At which biaxial strain in the (0001) plane does the maximum zone-centre phonon frequency without LO shift of TaMn2 (P6_3/mmc) reach 300 cm⁻¹? A deviation of 2 cm⁻¹ is allowed. The runs use PBEsol in the unnamed code. The settings at which a calculation may be performed are restricted to -1.6, -0.8, 0, +0.8 and +1.6 %.

The first run is at 0 %. It gives 321 cm⁻¹. This is too high. One run does not show which way to go. So the second run is at -0.8 %. It gives 331 cm⁻¹. The last two runs give a straight line. That line hits the target at roughly +1.68 %. So the next run is at +1.6 %. It yields 300 cm⁻¹. This result is within the tolerance. In total the search used three runs.

All runs are collected in the table below. The order is the order of calculation.

| strain (%) | max. phonon at Γ, no LO shift (cm⁻¹) |
|---|---|
| 0 | 321 |
| -0.8 | 331 |
| 1.6 | 300 |